Which crystal should we pick? The candidates are 11 crystals that contain silicon. The goal is a mean nearest-neighbour distance of 2.4921 Å, within 0.0300 Å. We compute the mean nearest-neighbour distance of each candidate separately, with r2SCAN+rVV10 in VASP 6.6.1.

The mean atomic mass needs no new calculation. Here are the known values for all candidates.

| candidate | structure | mean atomic mass (u) |
|---|---|---|
| RuMoSi | half-Heusler | 75.0 |
| CuAgHgSiSe4 | I-4 | 89.5 |
| RuSi2 | fluorite | 52.4 |
| SiGe8C | Imm2 | 62.1 |
| SiGeSn2 | P-4m2 | 84.5 |
| Si2Te | Cmcm | 61.3 |
| SiC | Imm2 | 20.0 |
| SiGe8C7 | P3m1 | 43.3 |
| Si7GeC8 | P3m1 | 22.8 |
| NiSi2 | fluorite | 38.3 |
| SiSnC2 | R3m | 42.7 |

We can use a trend seen in crystals that contain silicon. Those with a higher mean atomic mass mostly have a larger mean nearest-neighbour distance.

First up: NiSi2. We get a mean nearest-neighbour distance of 2.3265 Å.

With the result below the target, the search moved to RuSi2, whose mean atomic mass is higher at 52.4 u, and obtained 2.4411 Å.

A linear estimate gives a mean atomic mass of about 58.7 u. We choose Si2Te, whose mean atomic mass of 61.3 u is the closest remaining. The calculation gives 2.4183 Å.

Si2Te did not behave as the rule of thumb predicts. Its result lies further from the target. So more than the mean atomic mass is at play. On to the next step. Since the value is too low, a crystal with a higher mean atomic mass is chosen next. This is RuMoSi, with 75.0 u, and it gives 2.5006 Å.

That is our crystal. In total we made four runs.